Search among crystals that contain nitrogen for a given volume per atom

Using PBE in VASP, the volume per atom is calculated for candidates from 9 crystals that contain nitrogen in turn until one lies within 0.4 Å³ of 10.7 Å³. The mean atomic mass is already known for every candidate and is listed below.

| candidate | mean atomic mass (u) |
|---|---|
| Ho3N (P4/mmm) | 127.2 |
| HfTaN3 (R3c) | 80.3 |
| AlN (P6_3/m) | 20.5 |
| Al15N15O (Cm) | 20.3 |
| Be2CN (P-6m2) | 11.0 |
| Hf2AlN3 (P6_3mc) | 71.0 |
| ZnGeN2 (Pna2_1) | 41.5 |
| Ca2Ge3N (P6/mmm) | 52.0 |
| Be4InN (P4/mmm) | 27.5 |

In earlier results for crystals that contain nitrogen, the mean atomic mass and the volume per atom mostly rise together: a higher mean atomic mass comes with a larger volume per atom. This is used to select candidates.

The first candidate is Ho3N, with a volume per atom of 24.4 Å³.

The value exceeds the target, so the search moves to a lower mean atomic mass. Be4InN, at 27.5 u, gives 11.0 Å³.

With this result the target of 10.7 Å³ is met, and the search stops after two runs.